Screening crystals of space group P4/mbm by maximum zone-centre phonon frequency without LO shift

I look among 12 crystals of space group P4/mbm for one with a maximum zone-centre phonon frequency without LO shift of 470 cm⁻¹ within 20 cm⁻¹, calculating each candidate in turn with MACE-MPA-0 in MACE 0.3.16.

For all candidates, the mean atomic mass is known in advance:

| candidate | mean atomic mass (u) |
|---|---|
| Al3Ge2 | 45.2 |
| Ga3Ge2 | 70.9 |
| Nb2MnB2 | 52.5 |
| NaSbO3 | 38.5 |
| Cs3PtF5 | 76.5 |
| Zn3Ge2 | 68.3 |
| La2Cu2Ag | 102.6 |
| ScAlO3 | 24.0 |
| Cs3CuF5 | 61.9 |
| LiHg2Si2 | 92.9 |
| MnCr2B2 | 36.1 |
| Y3Ag2 | 96.5 |

For crystals of space group P4/mbm, a higher mean atomic mass has mostly gone with a lower maximum zone-centre phonon frequency without LO shift in earlier results, and this guided my choice.

1. For NaSbO3, the first candidate, I get 749 cm⁻¹.
2. The result is too high. I move to a higher mean atomic mass and try Zn3Ge2 (68.3 u), which gives 184 cm⁻¹.
3. From a straight line through the last two points, the target should lie at a mean atomic mass of about 53.2 u. Among the remaining crystals, Nb2MnB2 at 52.5 u is closest. It gives 665 cm⁻¹.
4. A straight line through the last two results puts the target at a mean atomic mass of about 58.9 u. Of the remaining candidates, Cs3CuF5 comes nearest (61.9 u), and it gives 476 cm⁻¹.

This is the crystal I was looking for.